The target is a minimum direct gap of 2.981 eV, within 0.200 eV. The candidates are 15 crystals of three elements. Each run uses HSE06 in the unnamed plane-wave code on one candidate.

The table shows the formation energy for each candidate. These values were obtained in earlier calculations.

```
candidate          formation energy (eV/atom)
ZnSiO3 (R-3)                           -2.264
WMoS6 (P4/n)                           -0.373
AgGaS2 (I-42d)                         -0.644
CdPbO3 (R-3)                           -0.915
ScAuO2 (P6_3/mmc)                      -2.334
Sr2MgSb2 (Cmc2_1)                      -1.070
Ag3AsS4 (Pmn2_1)                       -0.179
MgZn2N2 (P-3m1)                        -0.201
SrGeF6 (Fm-3m)                         -3.211
GaAgO2 (R-3m)                          -1.283
Nb6PbO16 (Amm2)                        -2.608
SiPb2O4 (I4/mmm)                       -1.619
Ti3Pb2O8 (C2/m)                        -2.570
Zn5Te2Se3 (R3m)                        -0.745
AlSiP3 (Pnma)                          -0.387
```

Within crystals of three elements, the minimum direct gap is mostly smaller where the formation energy is higher. This rule from earlier results directs the search.

Candidate 1 is Nb6PbO16, with a minimum direct gap of 3.559 eV. The result is too high. So the search turns to a higher formation energy. The choice is ScAuO2, at -2.334 eV/atom. Its result is 3.009 eV. The result matches the target of 2.981 eV within the tolerance. The search ends with this crystal.